**Finding the pressure that gives KCl (rock salt) a chosen elastic constant C12**

We look for the pressure at which the elastic constant C12 of KCl (rock salt) reaches 6.3 GPa, within 0.4 GPa, using PBEsol in Quantum ESPRESSO 7.5. Any run has to use one of 0, 2, 4 and 8 GPa.

A first run at 4 GPa returns 10.6 GPa. That is too high, and one run does not show which way to go, so a second run follows at 0 GPa. It gives 6.1 GPa.

This lies within the tolerance of the target, so the search ends after two runs. An interpolation between runs gives about 0.18 GPa for exactly 6.3 GPa.